I look for a gap between filled and empty levels of 0.94 eV, within 0.06 eV, among 14 tellurium-doped crystals. The calculations are done with r2SCAN+D3(BJ) in the unnamed code, one crystal at a time. From earlier calculations I already know the distance to the site's neighbours of each candidate:

| candidate | crystal structure | defect | mean distance to neighbours (Å) |
|---|---|---|---|
| Bi4Se3 | R-3m | Te-doped, cell of 28 atoms | 3.05 |
| MoSe2 | P6_3/mmc | Te-doped, cell of 24 atoms | 2.70 |
| ZnSnP2 | P-4m2 | Te-doped, cell of 32 atoms | 2.75 |
| ZrS2 | CdI2 type | Te-doped, cell of 27 atoms | 2.89 |
| GaAs | zinc blende | Te-doped, cell of 54 atoms | 2.76 |
| Ga3Se2S | P3m1 | Te-doped, cell of 36 atoms | 2.61 |
| Zn5HgSeS5 | P3m1 | Te-doped, cell of 48 atoms | 2.55 |
| Al2In2Sb3As | Pm | Te-doped, cell of 32 atoms | 2.84 |
| BiI | P-1 | Te-doped, cell of 32 atoms | 2.98 |
| Al3Ga5Se4S4 | P3m1 | Te-doped, cell of 48 atoms | 2.63 |
| AgBiP2Se6 | R-3 | Te-doped, cell of 40 atoms | 2.44 |
| In5Sb2P3 | Imm2 | Te-doped, cell of 30 atoms | 2.90 |
| Ga8Se5S3 | P3m1 | Te-doped, cell of 48 atoms | 2.63 |
| As2S3 | P2_1/c | Te-doped, cell of 40 atoms | 2.63 |

For tellurium-doped crystals, I know from earlier results that the gap between filled and empty levels mostly falls as the distance to the site's neighbours rises. Where I need a smaller gap between filled and empty levels, I pick a candidate whose distance to the site's neighbours is larger. To begin, I calculate Te-doped ZnSnP2 and obtain a gap between filled and empty levels of 0.00 eV. The value falls short, so I look for a smaller distance to the site's neighbours and pick Te-doped Ga3Se2S, at 2.61 Å. Its result is 1.37 eV. That is too high, so I turn to a crystal with a larger distance to the site's neighbours: Te-doped Al3Ga5Se4S4, at 2.63 Å. It gives 1.15 eV. The result is too high. The next candidate should have a larger distance to the site's neighbours, so I take Te-doped MoSe2, with 2.70 Å, and obtain 0.96 eV. The result for Te-doped MoSe2 is 0.96 eV, which meets the target of 0.94 eV after four runs.